**Finding the pressure at which GeC (R-3m) reaches a target band gap**

The band gap of GeC (R-3m) depends on the pressure. Using GLLB-SC in GPAW, we search for the setting that brings it to 1.189 eV, within 0.040 eV. The crystal structures had been relaxed with PBE+D3(BJ) before these calculations. The setup permits calculations at 0, 1.5, 3, 4.5 and 6 GPa, and no other values can be chosen.

At 0 GPa, the calculation yields 2.143 eV. An initial value above the target, obtained at the limit of the range, left settings on only one side to try. Next was 3 GPa: 1.535 eV. According to a straight line through the last two points, the target lies at roughly 4.7 GPa. At 4.5 GPa, the nearest available setting, the value is 1.262 eV. Since the previous step did not go far enough, the search continues at 6 GPa, with the result 1.060 eV. The search ends without a setting that meets the tolerance. Between the neighbouring settings 4.5 GPa and 6 GPa the result passes the target of 1.189 eV, yet both results lie outside the tolerance. The best available is 4.5 GPa, which gives 1.262 eV, and a straight-line estimate puts the target at about 5.0 GPa.